# Adjustment of biaxial strain in the (110) plane to reach a prescribed in-plane stress for NaLaSn2O6 (I-42m)

For NaLaSn2O6 (I-42m), the biaxial strain in the (110) plane giving an in-plane stress of 3.4 GPa within 0.6 GPa is located with PBEsol calculations in VASP. Calculations can be carried out only at -2, -1, +1 and +2 %.

The calculation at −2 % yields −6.7 GPa. It is known that more stretching needs more tensile stress. With the current value too low, −1 % was therefore chosen next, and −3.2 GPa was obtained. A linear estimate from the last two runs puts the target near +0.9 %. At +1 %, the closest setting available, 3.0 GPa is obtained. This is within the tolerance, and the search ends.

Listed below are all of the runs mentioned, in the order in which they were performed.

```json
[
  {"strain (%)": -2, "in-plane stress (GPa)": -6.7},
  {"strain (%)": -1, "in-plane stress (GPa)": -3.2},
  {"strain (%)": 1, "in-plane stress (GPa)": 3.0}
]
```